The strain along [010] under uniaxial stress at which the uniaxial stress of Sn3Te2Se (C2/m) reaches 0.9 GPa, within 0.1 GPa, is sought by calculations with PBEsol in VASP. The available settings are limited to -1.6, -0.8, +0.8 and +1.6 %.

The first run, at -0.8 %, gives -0.4 GPa.
Because more stretching needs more tensile stress, and the value so far is too low, the search was moved to +1.6 %. A value of 0.8 GPa was found.
This meets the target: at +1.6 %, a value of 0.8 GPa is obtained.